### Search among crystals that contain germanium for a given refractive index

The search covers 11 crystals that contain germanium and looks for a refractive index of 2.685 within 0.030. Each candidate is calculated in turn with PBEsol in VASP.

Each candidate's minimum direct gap, as obtained in earlier calculations, is given here.

| candidate | structure | minimum direct gap (eV) |
|---|---|---|
| Li8GeSnO8 | Amm2 | 3.21 |
| TiPdGe | half-Heusler | 1.52 |
| Si2GeSnO8 | Imm2 | 2.57 |
| SiGe2SnO8 | Cmmm | 1.76 |
| ZrHfGe2O8 | P2 | 3.14 |
| Ge3SnO8 | P2 | 1.64 |
| ZrGeO4 | Pc | 3.55 |
| ZnGa2GeN4 | I-42m | 1.66 |
| HfSiGeSnO8 | I-4m2 | 2.90 |
| MgGeO2 | R-3m | 1.37 |
| SiGe5C6 | P31m | 0.56 |

Among crystals that contain germanium, earlier results show that a larger minimum direct gap mostly goes with a lower refractive index. This guides the choice of candidates.

1. SiGe2SnO8 comes first and gives 2.059.
2. Next, with a smaller minimum direct gap: MgGeO2 (1.37 eV), giving 2.559.
3. To raise the result, SiGe5C6 is tried, with a smaller minimum direct gap of 0.56 eV. It gives 2.802.

The search ended without a match. Based on the results so far and the search rule, the wanted crystal should have a minimum direct gap between 0.56 eV and 1.37 eV, but no untried candidate falls in that range. The closest result was that of SiGe5C6, at 2.802.